## Locating a required elastic constant C33 among crystals of space group I-4

Which of these 11 crystals of space group I-4 reaches an elastic constant C33 of 247.24 GPa, within 8.00 GPa? Candidates are calculated singly with SevenNet-0 in SevenNet.

From earlier calculations, the candidates have the following values of formation energy.

```
candidate,formation energy (eV/atom)
InCu2BTe4,-0.074
MgAlGaSe4,-0.902
Mg2SiSnAs4,-0.317
MgGa2Te4,-0.516
Mg2SiSnSb4,-0.100
Zr2TiNbO8,-3.018
Mg4SiGeO8,-2.569
Mg2SiSnP4,-0.379
YTaSi2O8,-2.922
Mg2SiSnN4,-0.772
Zr2TiSiO8,-3.135
```

Use the trend found earlier for crystals of space group I-4: a higher formation energy mostly means a lower elastic constant C33.

1. The first candidate is Zr2TiSiO8, with an elastic constant C33 of 288.87 GPa.
2. Too high, so the next pick has a higher formation energy: Mg4SiGeO8, -2.569 eV/atom, giving 154.75 GPa.
3. The last two results, on a straight line, meet the target at a formation energy of about -2.959 eV/atom. Nearest among those left: YTaSi2O8, -2.922 eV/atom, giving 249.10 GPa.

Its value matches 247.24 GPa within the tolerance, so this is the crystal looked for.